## What strain along [110] under uniaxial stress gives SiC (zinc blende) the minimum optical phonon frequency we are after

You wanted to know what strain along [110] under uniaxial stress brings the minimum optical phonon frequency of SiC (zinc blende) to 736 cm⁻¹, give or take 2 cm⁻¹. I ran PBE calculations in VASP 6.6.1 to find out. I should mention that I'm limited to -3, -1.5, +1.5 and +3 %, and runs at any other setting aren't possible.

The first run, at -1.5 %, gave 775 cm⁻¹. That is above the target. To see which way the value moves, a second run was needed, and at -3 % it gave 776 cm⁻¹. The result got worse rather than better, so I tried the opposite direction with a run at +3 %, which gave 737 cm⁻¹. That falls within the tolerance, so no further runs were needed.